Adjusting share of Zn replaced by Mg to reach a target volume per atom for Zn3Cd3Se2S4 (P3m1)

Goal: a volume per atom of 24.285 Å³ for Zn3Cd3Se2S4 (P3m1), within 0.080 Å³, by adjusting the share of Zn replaced by Mg. All runs use SevenNet-0 in SevenNet 0.13.0. The workflow only runs at a fixed set of settings, so I can choose among 0, 33.3, 66.7 and 100 % and no other values.

My first run is at 66.7 % and gives 25.397 Å³. This is too high. To learn which way to move, I run a second point at 100 %, which gives 25.976 Å³. From the last two runs, a linear estimate gives roughly 3 %. I use 0 %, as close as the settings allow, and get 24.327 Å³. The search is complete after three runs, as the result falls within the tolerance.